# Determination of the biaxial strain in the (001) plane at which Mn5Pt2Re (P4/mmm) attains a specified mean nearest-neighbour distance

At what biaxial strain in the (001) plane does the mean nearest-neighbour distance of Mn5Pt2Re (P4/mmm) reach 2.638 Å, within 0.003 Å? Calculations with PBE in VASP 6.6.1 are used to answer this. The available runs are limited to the settings -3, -1.5, 0, +1.5 and +3 %.

A first run at 0 % gives 2.629 Å.
The value so far is too low. Since stretching a crystal usually moves its atoms apart, the next setting is +1.5 %, which gives 2.637 Å.
That result lies within the tolerance, and the search is complete.